Goal: a work function of 4.623 eV, within 0.030 eV, among 12 films that contain aluminium. Method PBE, program SIESTA 5.4.2, one crystal per run. Candidates with their mean nearest-neighbour distance, as calculated before:

```
candidate        crystal structure                     film  mean nearest-neighbour distance (Å)
TiAlCoIr(110)                    –   8 Å, Ti at the surface                               2.5132
Al4Ni3Ge2(001)                   –  12 Å, Ge at the surface                               2.5695
Al3Ru5Si2(110)                   –  11 Å, Si at the surface                               2.5450
Al4Cu2AgAu(110)                  –   8 Å, Au at the surface                               2.6301
Al2Cu3Sn10(110)                  –   8 Å, Al at the surface                               2.6513
AlNi(110)                CsCl type                   12.1 Å                               2.4762
AlCo2Ru(110)                     –   8 Å, Ru at the surface                               2.4512
Ti2Al3Si(010)                    –  12 Å, Si at the surface                               2.7355
AlCo2Ni(100)                I4/mmm                    3.6 Å                               2.3933
AlCo(110)                CsCl type                   12.0 Å                               2.4469
TiAl2(001)                I4_1/amd                   18.1 Å                               2.7414
CaAlSi(11-20)                P-6m2                   12.6 Å                               2.7058
```

Among films that contain aluminium, those with a larger mean nearest-neighbour distance have mostly had a smaller work function in earlier results, so the search uses mean nearest-neighbour distance as a guide. First candidate: Al4Cu2AgAu(110). Work function: 4.305 eV. This is too low, so the next candidate has a smaller mean nearest-neighbour distance: Al3Ru5Si2(110), with 2.5450 Å. It gives 4.605 eV. Accepted as the crystal looked for. Total: two runs.